This section describes a search for the biaxial strain in the (100) plane that brings the volume per atom of Fe3CoNi (Fmm2) to 11.261 Å³, within a tolerance of 0.007 Å³. All runs used PET-OMat-S in UPET. The setting can take only the values -3.6, -2.4, -1.2 and 0 %, and no other values were available for the calculations.

Starting at 0 %, we obtain 11.393 Å³. Our value is too high. We know that stretching a crystal usually gives it more volume, so the next setting to try is −2.4 %, and it yields 11.285 Å³. The last step went in the right direction but not far enough, so the next run goes further, to −3.6 %. It gives 11.262 Å³. This is within the tolerance, so the search is complete.

All of the runs described in this section are summarized below, in the sequence in which they were performed.

```
strain (%)  volume per atom (Å³)
0                         11.393
−2.4                      11.285
−3.6                      11.262
```